Search over biaxial strain in the (001) plane for Ni (fcc). Target strain normal to the plane: −1.68 % within 0.20 %. Each run is a PBE calculation in Quantum ESPRESSO. The choice is limited to -1.5, -0.75, +0.75 and +1.5 %. Runs at other settings are not possible.

The first run is at −1.5 %. It gives 1.64 %. The result is too high. From physics, a crystal that is stretched in a plane usually gets thinner across it. That points to +0.75 % as the next setting. +0.75 % gives −0.83 %. The last two points on a straight line give about +1.52 % for the target. The run goes to +1.5 %, the nearest option, and gives −1.69 %. This is close enough. The search is complete after three runs.